**Locating a target volume per atom for LaAl3C3 (P6_3/mmc) by scanning the biaxial strain in the (0001) plane**

For LaAl3C3 (P6_3/mmc), the biaxial strain in the (0001) plane giving a volume per atom of 13.819 Å³ within 0.040 Å³ is sought through SevenNet-0 calculations in SevenNet 0.13.0. We considered exclusively the values -2.4, -1.2, 0, +1.2 and +2.4 %.

Starting from -2.4 %, the result is 13.006 Å³.
Physical reasoning sets the next step: stretching a crystal usually gives it more volume. As the value is too low, the search continues at -1.2 % and obtains 13.219 Å³.
A straight line through the last two runs reaches the target near +2.2 %. The nearest available setting, +2.4 %, gives 13.841 Å³.
This value is within the tolerance, and the search stops here after three runs.

The table below collects every run reported here, ordered as carried out.

\begin{tabular}{lr}
\hline
strain (\%) & volume per atom (Å³) \\
\hline
-2.4 & 13.006 \\
-1.2 & 13.219 \\
2.4 & 13.841 \\
\hline
\end{tabular}